Identification of a crystal with a target quasiparticle mass enhancement among crystals of space group P-4m2

The question to be answered is which of 11 crystals of space group P-4m2 has a quasiparticle mass enhancement of 1.478, within 0.020. The quasiparticle mass enhancement is calculated for one candidate at a time with PBEsol+DMFT in w2dynamics. All structures used here had been relaxed beforehand, with r2SCAN. The DMFT results are for the paramagnetic state at 600 K. The following values of the maximum instantaneous d-shell moment are available from earlier calculations.

| candidate | max. instantaneous moment of a d shell (μB) |
|---|---|
| TiV3Mn8 | 2.0 |
| TiV3Cr8 | 2.0 |
| Pt2WMo5 | 1.8 |
| NbPt2Mo5 | 1.8 |
| TiV3Mo8 | 2.1 |
| BeCuS2 | 0.5 |
| TiV3W8 | 2.1 |
| V2Zn5Fe | 2.4 |
| TiAl2W5 | 1.6 |
| Li4AlGaRh2 | 1.1 |
| AlCo2SiGe2 | 1.3 |

Among crystals of space group P-4m2, a larger maximum instantaneous d-shell moment has mostly been found to go with a larger quasiparticle mass enhancement. The choice of candidates is guided accordingly.

1. For AlCo2SiGe2, taken first, the quasiparticle mass enhancement comes out as 1.183.
2. As the result is too low, Pt2WMo5 is taken next, its maximum instantaneous d-shell moment of 1.8 μB being larger. The calculation gives 1.105.
3. The outcome for Pt2WMo5 moves away from the target, so the maximum instantaneous d-shell moment is seen to be an imperfect guide. The search is continued with the remaining candidates. Since the result falls short of the target, the next candidate should have a larger maximum instantaneous d-shell moment. V2Zn5Fe is chosen (2.4 μB), and 2.399 is obtained.
4. Since the result exceeds the target, the next candidate should have a smaller maximum instantaneous d-shell moment. TiV3Mn8 is chosen (2.0 μB), and 1.478 is obtained.

This result is within the tolerance of the target, so the search among the crystals is complete.